## How to set the thickness of a film with (100) faces so that BaAl2Te4 (I422) reaches a chosen band gap

We want the thickness of a film with (100) faces at which BaAl2Te4 (I422) has a band gap of 2.55 eV, give or take 0.03 eV. The runs below use HSE06 in VASP 6.6.1. Before these calculations, the structures had been relaxed with a different method, PBEsol. You can't pick an arbitrary value here. Runs are possible only at 4.2, 8.5, 12.7 and 16.9 Å.

A first calculation at 16.9 Å comes out at 2.41 eV.

Since the opening run sat at an extreme of the available settings and fell short, there is only one direction left to go. The next choice is therefore 8.5 Å, which gives 2.86 eV.

With the target bracketed by 8.5 Å and 16.9 Å, the next step is 12.7 Å, which gives 2.56 eV.

That is within the tolerance, so the search stops here.

All of the runs discussed so far, in the sequence they were performed:

```
thickness (Å),band gap (eV)
16.9,2.41
8.5,2.86
12.7,2.56
```